## Choosing share of Al replaced by Ga to set the density of Al3InSb4 (P-43m)

I search for the share of Al replaced by Ga that brings the density of Al3InSb4 (P-43m) to 4.945 g/cm³ ± 0.050 g/cm³, calculating with PBEsol in VASP 6.6.1. The settings I can compute are limited to 0, 33.3, 66.7 and 100 %.

At 66.7 %, the result is 5.283 g/cm³.
That is too high, and one run does not show which way to go, so I try 100 %. It gives 5.598 g/cm³.
A linear estimate from the two latest runs gives about 31 %. The closest setting I can use is 33.3 %. It gives 4.959 g/cm³.
This meets the target within the tolerance, which ends the search after three runs.